Which biaxial strain in the (001) plane gives Sn2P2O7 (P2_1/c) the density we want?

Calculations with PBEsol, run in VASP 6.6.1, are used here to find the biaxial strain in the (001) plane that brings the density of Sn2P2O7 (P2_1/c) to 4.174 g/cm³ within 0.005 g/cm³. Not every setting is open to calculation. Runs can be carried out at -1.5, -1, -0.5 and 0 % only.

A first calculation is made at 0 %. It returns 4.105 g/cm³. It is well established that stretching a crystal usually lowers its density. Given that the current value is too low, −0.5 % is the natural next choice, and it yields 4.139 g/cm³. A straight line through the last two runs reaches the target at about −1.01 %. The nearest available setting is −1 %, which gives 4.174 g/cm³. That is within the tolerance, so the search ends after three runs.